Goal for Pt (fcc): find the biaxial strain in the (001) plane that gives a volume per atom of 15.18 Å³, to within 0.01 Å³. Runs are done in the unnamed code at the r2SCAN level. Runs can be done only at -1.2, 0, +1.2 and +2.4 %.

Beginning with 0 %, the value comes out at 15.30 Å³.

So far the value is too high. Known from physics: stretching a crystal usually gives it more volume. Next run uses -1.2 % and gives 15.18 Å³.

Close enough to 15.18 Å³. Stopped after two runs.